**A target electron affinity among single layers that contain sulfur**

Which of 13 single layers that contain sulfur has an electron affinity of 5.431 eV, within 0.100 eV? The electron affinity is calculated with r2SCAN in VASP, one candidate at a time. Structures had been relaxed with PBEsol before these calculations.

Known values of the band gap, from earlier calculations:

| candidate | band gap (eV) |
|---|---|
| SnPbSeS | 1.39 |
| HfSn3Se3S5 | 0.74 |
| TaSeSI2 | 1.58 |
| Hf3Se2S4 | 1.07 |
| Zr2Hf4Se11S | 0.79 |
| ZrS3 | 1.44 |
| Zr8TeSe3S12 | 0.77 |
| ZrHf2SeS5 | 1.33 |
| Sn2SeS | 1.29 |
| Hf3Te2Se2S2 | 0.00 |
| NbSeSI2 | 1.61 |
| HfSnS4 | 0.68 |
| Zr3SnS8 | 0.40 |

In earlier results for single layers that contain sulfur, band gap and electron affinity mostly move in opposite directions. A candidate with a larger band gap is therefore expected to have a smaller electron affinity.

1. The first candidate is TaSeSI2, with an electron affinity of 3.593 eV.
2. Too low. Next comes HfSn3Se3S5, with a smaller band gap of 0.74 eV. Result: 5.749 eV.
3. A straight line through the last two results puts the target at a band gap of about 0.86 eV. Zr2Hf4Se11S comes nearest among those left, at 0.79 eV, and gives 5.070 eV.
4. The last result is too low. A smaller band gap points to Zr8TeSe3S12 (0.77 eV), which gives 5.256 eV.

The search stops here. Judging by the results and the rule that guided the search, a crystal with 5.431 eV should have a band gap from 0.74 eV to 0.77 eV. No candidate still untried has a band gap in that window. The closest was Zr8TeSe3S12, with 5.256 eV.